## Which of the crystals of three elements has the wanted minimum direct gap

Here I look among 11 crystals of three elements for one with a minimum direct gap of 2.258 eV within 0.100 eV, calculating each candidate in turn with PW91 in FLEUR. Before these calculations, I relaxed the crystal structures with PBEsol.

The table lists the mean atomic mass, which I already have for all candidates.

```
candidate	structure	mean atomic mass (u)
AlIn2As3	I-4m2	80
ZrHfO4	Cmmm	56
Ga2AsP	R3m	61
Zn2SeS	P3m1	60
Ba3TeO2	I4/mmm	95
ScInN2	R3m	47
SiGeO4	Cmmm	27
NaLi4F5	I4/mmm	15
Mg2Zn3O5	Imm2	32
PbTiO3	P4mm	61
ZnBeSe2	R3m	58
```

I choose using a trend from earlier results for crystals of three elements: where the mean atomic mass is higher, the minimum direct gap is mostly smaller.

For Zn2SeS, my first candidate, I obtain 1.558 eV. The value is too low, so the next candidate is ZrHfO4, with a lower mean atomic mass of 56 u. It yields 3.704 eV. The result is above the target. Next I try ZnBeSe2, whose mean atomic mass is higher (58 u), and obtain 2.314 eV. This crystal meets the requirement, and the search ends.